The question for SnGeSiC (Pmm2) is at which pressure its lattice parameter b reaches 3.930 Å, within 0.007 Å. We answer it with rev-vdW-DF2 calculations in CP2K. The calculations can only be run at the following settings: 0, 4, 8, 12 and 16 GPa.

We start at 0 GPa and obtain 4.012 Å. As pressure usually shortens the lattice parameters, and the present value is too high, the search moves towards 8 GPa. With this setting we obtain 3.925 Å. With this value inside the tolerance, the search is complete after two runs. If we interpolate between the runs, the value 3.930 Å itself is reached at roughly 7.54 GPa.